# A target minimum direct gap among crystals of space group Imm2

One candidate at a time, PBE calculations in VASP 6.6.1 give the minimum direct gap of 12 crystals of space group Imm2, until one reaches 4.2 eV within 0.1 eV.

Values of the volume per atom, known from earlier calculations, are available for every candidate:

| candidate | volume per atom (Å³) |
|---|---|
| Sc3AlInN5 | 11.28 |
| Cd3TeSe2 | 31.85 |
| Cd2HgS3 | 26.40 |
| Hg4PbS5 | 28.69 |
| NbAlO4 | 16.94 |
| LaYAl2O6 | 10.81 |
| Sc4AlIn2N7 | 11.59 |
| Mg3Zn5O8 | 12.87 |
| NaLiSi2 | 26.51 |
| Zn5Te2SeS2 | 24.37 |
| ScTa2AlO8 | 11.38 |
| PtSnSe2S2 | 24.68 |

Earlier results for crystals of space group Imm2 show that those with a larger volume per atom mostly have a smaller minimum direct gap. The search uses this to choose the next candidate.

The search starts with Zn5Te2SeS2, which gives 1.0 eV. Too low. The next candidate, LaYAl2O6, has a smaller volume per atom of 10.81 Å³ and gives 4.2 eV. With this value inside the tolerance, the crystal is the one sought, and the workflow finishes after two runs.